The mean nearest-neighbour distance of SiSn (wurtzite) is to be brought to 2.548 Å, within 0.002 Å, by choosing the pressure. The calculations use UPET with PET-MAD-S 1.6+D3(BJ). Calculations can be done at 0, 1, 2 and 4 GPa and at no other setting.

Starting at 1 GPa, the result is 2.584 Å. It is known that pressure usually brings the atoms closer together. With the current value too high, the search continues at 2 GPa, which yields 2.571 Å. A straight line through the two latest results crosses the target near 3.8 GPa. The closest available setting is 4 GPa, and it yields 2.548 Å. With this value the target of 2.548 Å is met, and no further run is needed.

Every run described above is included in the table below, which keeps the order in which the runs were made.

| pressure (GPa) | mean nearest-neighbour distance (Å) |
|---|---|
| 1 | 2.584 |
| 2 | 2.571 |
| 4 | 2.548 |